This search looks for the strain along [100] under uniaxial stress at which the minimum direct gap of Ge4Se3S (Pmc2_1) comes to 1.36 eV, to within 0.01 eV. HSE06@PBE calculations, run in GPAW. Before this step, each structure was relaxed with rev-vdW-DF2. Runs are possible only at -3, -2, -1 and 0 %.

The starting run, at 0 %, yields 1.50 eV. Run one sat at the edge of the available settings and came out too high. With one side left to search, −2 % is next. Result: 1.41 eV. A straight line through the last two runs reaches the target near −3.1 %. Nearest available setting −3 % gives 1.36 eV. The target is met within tolerance after three runs. No further runs.

The table gives all runs described here, in chronological order.

| strain (%) | minimum direct gap (eV) |
|---|---|
| 0 | 1.50 |
| −2 | 1.41 |
| −3 | 1.36 |